**Pressure needed for a chosen lattice parameter a in TiN (rock salt)**

The aim here is to find the pressure at which TiN (rock salt) has a lattice parameter a of 4.1945 Å, to within 0.0020 Å. The runs were done with r2SCAN in VASP. Calculations are available only at the following settings: 0, 2.5, 5, 7.5 and 10 GPa.

The search begins at 0 GPa, which gives 4.2394 Å. The value so far is too high. Since pressure usually shortens the lattice parameters, the next setting to try is 2.5 GPa, which gives 4.2276 Å. A straight line through the last two runs reaches the target at about 9.5 GPa. The nearest available setting is 10 GPa, which gives 4.1949 Å. That is close enough to the target of 4.1945 Å, and the search ends.